We want to find which of 13 crystals of three elements has a density of 11.2 g/cm³, within 0.2 g/cm³. We calculate the density for one candidate at a time with SevenNet-l3i5 in SevenNet. For every candidate, the mean atomic mass is already known. The table shows these values.

| candidate | structure | mean atomic mass (u) |
|---|---|---|
| Cd2Os2O7 | Fd-3m | 65 |
| CoPtSi4 | P4/mmm | 61 |
| W3P2N | P-62c | 105 |
| HfGaCo | P-62m | 102 |
| TaNO | P2_1/c | 70 |
| Mg4Ta2O9 | P3 | 40 |
| HfCd2O4 | Pbam | 67 |
| Cr3Te2Se | P-6m2 | 82 |
| KBiF4 | R-3m | 54 |
| HfSn3O8 | C222 | 55 |
| Zr2CN | P-6m2 | 52 |
| ScCoTe | half-Heusler | 77 |
| HfSiO4 | Pmma | 45 |

Earlier results for crystals of three elements show that those with a higher mean atomic mass mostly have a higher density. I use this to guide the choice.

1. Our first calculation treats ScCoTe and gives a density of 6.9 g/cm³.
2. This is below the target, so we pick a crystal with a higher mean atomic mass next: HfGaCo, with a mean atomic mass of 102 u. It gives 11.1 g/cm³.

The result falls within the tolerance, so this is the crystal the search is after.